Locating the biaxial strain in the (100) plane at which TaNbN2 (Pmm2) attains a target mean nearest-neighbour distance

Calculations with PET-MAD-S 1.6 (UPET 0.3.1) are used to find the biaxial strain in the (100) plane that brings the mean nearest-neighbour distance of TaNbN2 (Pmm2) to 2.2079 Å, within 0.0020 Å. Calculations are available only at the following settings: -1.2, 0, +1.2 and +2.4 %.

The first setting, 0 %, yields 2.2196 Å. The current value is too high. Since stretching a crystal usually moves its atoms apart, the next run uses -1.2 % and gives 2.2082 Å. As this is within tolerance of the target value, no further runs are needed.